The task is to find, among 12 crystals that contain molybdenum, a crystal whose Fermi velocity is 7.5 ×10⁵ m/s to within 0.2 ×10⁵ m/s. Candidates are computed one by one with PBE in VASP. Note for reference: the atomic positions and cells were relaxed with PBEsol before these calculations were run.

As a guide, the following table lists the mean atomic mass of each candidate, which is known beforehand.

| candidate | structure | mean atomic mass (u) |
|---|---|---|
| RuMo2 | CdI2 type | 98 |
| CoCuAgMo | F-43m | 82 |
| MoN | I4/mmm | 55 |
| TiMoH | Cm | 48 |
| WMoN2 | P-3m1 | 77 |
| MoAs | NiAs type | 85 |
| TiMoSi2 | P-6m2 | 50 |
| ZnFeCuMo | P4mm | 70 |
| TaW2Mo | P2/m | 161 |
| NiMo3 | Cu3Au type | 87 |
| AgMo | Cmmm | 102 |
| VMoN2 | P-6m2 | 44 |

The choice is guided by what earlier results show for crystals that contain molybdenum, namely that a higher mean atomic mass mostly comes with a higher Fermi velocity.

The first candidate is MoAs, with a Fermi velocity of 5.2 ×10⁵ m/s. The result lies below the target. We therefore move to AgMo, with a higher mean atomic mass of 102 u, and obtain 5.7 ×10⁵ m/s. Since this falls short, we choose a candidate with a higher mean atomic mass, namely TaW2Mo (161 u). Its result is 7.6 ×10⁵ m/s. Since the result lies within the tolerance, this is the crystal sought and no further candidates need checking.